### Finding the strain along [110] under uniaxial stress that gives SiGeSn2 (P-4m2) the wanted volume per atom

We look for the strain along [110] under uniaxial stress that gives SiGeSn2 (P-4m2) a volume per atom of 27.987 Å³, within 0.010 Å³. Each run is an r2SCAN calculation in VASP. You can run the calculation at -1, -0.5, 0, +0.5 and +1 %, but at no other setting.

At 0 %, the first run gives 27.928 Å³.

So far the result is too low. We use a known fact here: stretching a crystal usually gives it more volume. This points to +1 %, which gives 28.048 Å³.

A straight line through the last two runs reaches the target at about +0.49 %. The nearest available setting is +0.5 %. It gives 27.988 Å³.

This lies within the tolerance. The search took three runs.